## Adjustment of pressure to reach the required band gap of LuNbO4 (P-4m2)

Objective: find the pressure at which the band gap of LuNbO4 (P-4m2) reaches 1.290 eV, within 0.009 eV. Method: PBE calculations in CP2K. Only the settings 0, 5, 10 and 20 GPa can be run.

The search starts at 20 GPa, which gives 1.203 eV. The first run used an end setting of the range and the result was too low. Only settings on one side remain. The next run uses 5 GPa, which gives 1.333 eV. A straight line through the last two runs reaches the target at about 10.0 GPa. The nearest available setting is 10 GPa, which gives 1.290 eV. This is within tolerance of the target, and the search ends.